Here I try to find, out of 13 films that contain sulfur, one whose electron affinity is 2.443 eV within 0.090 eV. Each candidate is calculated separately with LDA in VASP 6.6.1. All structures come from an earlier relaxation with r2SCAN.

The table gives the band gap of each candidate, taken from earlier calculations.

<table>
<tr><th>candidate</th><th>crystal structure</th><th>film</th><th>band gap (eV)</th></tr>
<tr><td>InCdSbS(11-20)</td><td>R3m</td><td>4.4 Å</td><td>1.80</td></tr>
<tr><td>Zn4TeSe2S(100)</td><td>I-42m</td><td>14.2 Å</td><td>0.68</td></tr>
<tr><td>Pb2TeS(11-20)</td><td>R-3m</td><td>8.7 Å</td><td>1.06</td></tr>
<tr><td>CaSO4(100)</td><td>Cmcm</td><td>7.0 Å</td><td>5.64</td></tr>
<tr><td>Zn3Se2S(100)</td><td>Cmc2_1</td><td>17.6 Å</td><td>1.73</td></tr>
<tr><td>ZnPbSeS(10-10)</td><td>P6_3mc</td><td>10.2 Å</td><td>1.12</td></tr>
<tr><td>KBiS2(11-20)</td><td>R-3m</td><td>8.2 Å</td><td>1.95</td></tr>
<tr><td>SrS(001)</td><td>rock salt</td><td>14.9 Å</td><td>2.30</td></tr>
<tr><td>InAgS2(010)</td><td>Pna2_1</td><td>12.3 Å</td><td>0.97</td></tr>
<tr><td>HgGeS(11-20)</td><td>P3m1</td><td>10.7 Å</td><td>1.05</td></tr>
<tr><td>ZrS2(100)</td><td>Pca2_1</td><td>12.8 Å</td><td>1.14</td></tr>
<tr><td>ReMoTe2S2(110)</td><td>Imm2</td><td>10.0 Å</td><td>0.18</td></tr>
<tr><td>ZnS(110)</td><td>zinc blende</td><td>11.6 Å</td><td>2.21</td></tr>
</table>

My choice was guided by earlier results for films that contain sulfur. In these, a larger band gap mostly comes with a smaller electron affinity.

I start with ZrS2(100), whose electron affinity comes out at 3.403 eV. Since the value is above the target, I choose ZnS(110), whose band gap is larger at 2.21 eV. Its result is 4.025 eV. Contrary to the rule of thumb, ZnS(110) took the value further from the target. The band gap clearly does not decide everything, and I go on. To bring the value down, I pick CaSO4(100), with a larger band gap (5.64 eV), and get 2.143 eV. The last result falls short, so I turn to SrS(001), whose band gap of 2.30 eV is smaller. This gives 2.481 eV. This crystal meets the target of 2.443 eV, which ends the search.